### Finding the share of Ge replaced by P that gives GeSn (wurtzite) a prescribed lattice parameter c

At what share of Ge replaced by P does the lattice parameter c of GeSn (wurtzite) come to 6.850 Å? A result within 0.010 Å is accepted, and each run is made with r2SCAN in the unnamed code. Only a limited set of settings is available for the calculations, namely 0, 5.56, 12.5 and 25 %.

A starting value of 7.082 Å is obtained at 5.56 %. As the result lies too high and one run gives no direction, a second calculation is carried out at 25 %. It yields 6.851 Å. The required value, 6.850 Å, is reproduced within the tolerance, and the search is concluded.